At which biaxial strain in the (001) plane does the volume per atom of TiO2 (Pnma) reach 17.223 Å³, within 0.020 Å³? I answer this with PET-OMat-S calculations in UPET 0.3.1. The available settings are -1.5, 0, +1.5 and +3 %, and I have no runs between them.

I start at 0 %, which gives 17.109 Å³.

The value so far is too low. Since stretching a crystal usually gives it more volume, I moved to +1.5 %, which gave 17.233 Å³.

This falls within the tolerance, so I ended the search.

An interpolation between runs puts exactly 17.223 Å³ at about +1.38 %.